Tuning the density of states near the Fermi level of Ta6Fe7 (R-3m) by share of Ta replaced by Nb

To determine the share of Ta replaced by Nb that gives Ta6Fe7 (R-3m) a density of states near the Fermi level of 1.134 states/eV per atom (within 0.006 states/eV per atom), I performed calculations with PBEsol in the unnamed code. The available data are limited to the settings 0, 16.7, 50, 83.3 and 100 %.

The first run, at 0 %, gives 1.067 states/eV per atom.

I began at one end of the range of settings, and the result there was too low. All remaining candidates lie on the opposite side, so the second run uses 16.7 %. It gives 1.086 states/eV per atom.

The straight line through the previous two results meets the target near 59 %. I chose 50 % as the closest setting and obtained 1.136 states/eV per atom.

The result falls within the tolerance, and three runs were enough to reach it.